This entry records a search for the pressure at which In2Au (antifluorite) attains a Fermi velocity of 12.638 ×10⁵ m/s to within 0.040 ×10⁵ m/s, using LAK in VASP. The geometries are taken from an earlier relaxation carried out with PBEsol. For this question the available runs cover 0, 1, 2, 3 and 4 GPa only.

At 3 GPa, the starting point, the calculation yields 13.377 ×10⁵ m/s. The result is above what is sought. To learn which way the setting should change, a second calculation is done at 1 GPa, which gives 12.928 ×10⁵ m/s. A straight line through the last two runs reaches the target at about -0.3 GPa. The nearest available setting is 0 GPa, which gives 12.648 ×10⁵ m/s. This meets the target of 12.638 ×10⁵ m/s within the tolerance, and the search is complete.